Adjusting shear strain between [010] and [100] to reach a set minimum direct gap for Cs2Pb2BrCl5 (Cmmm)

Aim: find the shear strain between [010] and [100] at which Cs2Pb2BrCl5 (Cmmm) has a minimum direct gap of 1.826 eV, within 0.006 eV. Calculations with PBEsol in Quantum ESPRESSO. The calculations can be done at 0, +1.5, +3 and +4.5 % and at no other settings.

At 0 % the first run gives 1.900 eV. The starting setting was the end of the available range, and its value was too high. The search can move in one direction only. Next: +3 %, giving 1.827 eV. Search complete after two runs: +3 %, with 1.827 eV.